The biaxial strain in the (001) plane is adjusted until the band gap of Sr2MnO3 (C2/c) lies within 0.01 eV of 0.32 eV. Each run uses PBEsol as implemented in VASP. Only the settings -1, 0, +1 and +2 % are accessible in the calculations.

The search begins at −1 %, which gives 0.18 eV. The first run was made at an extreme setting. Its result was too low. This left only the settings on one side as candidates. The next choice was +1 %, which gave 0.32 eV. This value is within the tolerance. The search ends after two runs.